Matching a wanted mean nearest-neighbour distance within crystals that contain fluorine

Candidates come from a set of 13 crystals that contain fluorine, and r2SCAN calculations in VASP 6.6.1 give the mean nearest-neighbour distance of each in turn until one reaches 2.7181 Å, within 0.0300 Å. Below, each candidate appears with its known mean atomic mass.

| candidate | structure | mean atomic mass (u) |
|---|---|---|
| MgBrF | P6_3/mmc | 41 |
| LuF3 | ReO3 type | 58 |
| Na3GaF6 | Fm-3m | 25 |
| TlSbF8 | Amm2 | 48 |
| KNaNiF6 | F-43m | 26 |
| Na2YTe2F | Cmmm | 68 |
| CaF2 | fluorite | 26 |
| Li2ZrF6 | P-31m | 24 |
| NaSbF6 | Fm-3m | 32 |
| Rb2KAsF6 | Fm-3m | 40 |
| BaCdSbF | P4/nmm | 98 |
| Cs2PtH3F3 | Fmm2 | 58 |
| PbIF | P4/nmm | 118 |

For crystals that contain fluorine, earlier results indicate that the mean atomic mass and the mean nearest-neighbour distance mostly rise together. The search therefore picks candidates by their mean atomic mass. The first candidate is Na3GaF6, with a mean nearest-neighbour distance of 2.0991 Å. This is too low, so the next candidate has a higher mean atomic mass: Na2YTe2F, at 68 u. It gives 2.7198 Å. This crystal matches the target of 2.7181 Å, so no further candidate is needed.